The aim here is to find the biaxial strain in the (11-20) plane at which Zn6Cd2Se3S5 (P3m1) attains a density of 4.724 g/cm³, to within 0.004 g/cm³. The density is computed with Stillinger-Weber in LAMMPS. No settings other than 0, +0.5, +1 and +1.5 % were considered in the runs.

The first run, at 0 %, gives 4.779 g/cm³.

The current value is too high, and the physics offers a clear guide here: stretching a crystal usually lowers its density. Following this, the search turns to +1 %, where the value is 4.725 g/cm³.

The value falls within the tolerance, and the search stops here, having used two runs.